Which of 12 crystals of space group C2 that contain oxygen has a minimum direct gap of 2.730 eV, within 0.100 eV? The minimum direct gap is calculated with PBE in Quantum ESPRESSO, one candidate at a time.

Previous calculations provide the mean nearest-neighbour distance for all candidates:

| candidate | mean nearest-neighbour distance (Å) |
|---|---|
| YAlSi2O7 | 1.7133 |
| Si3CO8 | 1.5263 |
| TiGe2O6 | 1.7662 |
| Na4ZrCO6 | 1.8321 |
| HfSi3O8 | 1.6539 |
| ZrSiO4 | 1.7117 |
| Ti3GeO8 | 1.7866 |
| YScSi2O7 | 1.7397 |
| Na2BiSbO4 | 2.1442 |
| Ti3Se2O4 | 1.9437 |
| SiGe3O8 | 1.7099 |
| LiScN2O7 | 1.4802 |

In crystals of space group C2 that contain oxygen, as earlier results show, the minimum direct gap mostly falls as the mean nearest-neighbour distance rises: a larger mean nearest-neighbour distance goes with a smaller minimum direct gap. This guides the search.

For a start, HfSi3O8 is taken. Its minimum direct gap is 5.101 eV. The result is above the target. A crystal with a larger mean nearest-neighbour distance is next, Ti3Se2O4 at 1.9437 Å, and it gives 1.395 eV. The last two results, on a straight line, point to a mean nearest-neighbour distance of about 1.8393 Å. Among those left, Na4ZrCO6 is closest with 1.8321 Å. Its result is 3.617 eV. Given the rule of the search and the results of three runs, the wanted mean nearest-neighbour distance should be between 1.8321 Å and 1.9437 Å. No candidate that has not yet been tried has a value in that span, so the search ends without a match. The best result was 3.617 eV, for Na4ZrCO6.